### Screening crystals of three elements by density

Among 10 crystals of three elements, one with a density of 12.89 g/cm³ is sought. The tolerance is 0.30 g/cm³. Candidates are calculated one after the other with PBEsol in VASP 6.6.1. The mean atomic mass of every candidate is already known. It is listed below.

```json
[
  {"candidate": "SnSe2O6 (P2_1/c)", "mean atomic mass (u)": 41},
  {"candidate": "TiAlN2 (Pmmn)", "mean atomic mass (u)": 26},
  {"candidate": "HfW4C5 (P-6m2)", "mean atomic mass (u)": 97},
  {"candidate": "CuAsS2 (R3m)", "mean atomic mass (u)": 51},
  {"candidate": "CoIrSi2 (P4/mmm)", "mean atomic mass (u)": 77},
  {"candidate": "SiGe4C (Cm)", "mean atomic mass (u)": 55},
  {"candidate": "Zr7VN8 (P-3m1)", "mean atomic mass (u)": 50},
  {"candidate": "HfRuSi (half-Heusler)", "mean atomic mass (u)": 103},
  {"candidate": "TiCu4Ir (F-43m)", "mean atomic mass (u)": 82},
  {"candidate": "Cs3RbCl4 (Im-3m)", "mean atomic mass (u)": 78}
]
```

Earlier results cover crystals of three elements. In them, a higher density usually accompanies a higher mean atomic mass. That trend guides which candidate comes next. The opening candidate is CoIrSi2, with a result of 10.85 g/cm³. The result is too low. Next comes HfW4C5, with a higher mean atomic mass of 97 u. Its value is 15.11 g/cm³. A linear estimate from the last two results points to a mean atomic mass near 87 u. The closest candidate left is TiCu4Ir, with 82 u. Its result is 11.11 g/cm³. No crystal was found. By the guiding rule, the mean atomic mass should lie between 82 u and 97 u. None of the remaining candidates has a mean atomic mass in that window. The nearest value was 11.11 g/cm³, for TiCu4Ir. The target was 12.89 g/cm³.